## Finding the pressure that gives SrS (rock salt) a chosen minimum direct gap

At which pressure does the minimum direct gap of SrS (rock salt) reach 2.869 eV, within 0.010 eV? We answer this with PBE calculations in GPAW 26.7.0. We can run the calculation only at 0, 2, 4, 6 and 8 GPa.

We start the search at 0 GPa, which gives 3.014 eV. An extreme setting starts the search, and its result exceeds the target. This leaves candidates on one side only. Among them, 4 GPa comes next and gives 2.875 eV. This lies within the tolerance, and the search ends after two runs.